Using VASP with r2SCAN+D3(BJ), we calculate the band gap of 15 crystals that contain gallium, one at a time, looking for a value of 0.69 eV within 0.07 eV.

For each candidate the formation energy is known from earlier work, and the values are shown below.

| candidate | formation energy (eV/atom) |
|---|---|
| Ga2InTeSe2 (Cm) | -0.56 |
| GaInO3 (Cmc2_1) | -1.94 |
| AlGaIn2Te4 (P3m1) | -0.43 |
| Ga4Te3Se (P3m1) | -0.46 |
| GaB3PN3 (P3m1) | 0.05 |
| GaSb3Te2S4 (Cm) | -0.31 |
| Ga4Se3S (Cm) | -0.71 |
| GaB3As2N2 (Imm2) | 0.09 |
| Ga4Te2SeS (Cm) | -0.53 |
| Ga8Se5S3 (Cm) | -0.73 |
| Al2Ga6Te3Se3S2 (Pm) | -0.60 |
| Ga2InAsN2 (P3m1) | -0.19 |
| Ga3Te2Se (C2/m) | -0.48 |
| GaIn3S4 (Cm) | -0.74 |
| GaSbTeSe2 (C2/m) | -0.26 |

In earlier results for crystals that contain gallium, crystals with a higher formation energy have usually had a smaller band gap. The search makes use of this trend. The first candidate is Ga8Se5S3, whose band gap comes out at 1.68 eV. To bring the value down, we pick a crystal with a higher formation energy: GaB3PN3, at 0.05 eV/atom. This gives 0.68 eV. That is within the tolerance, so the search ends here after two runs.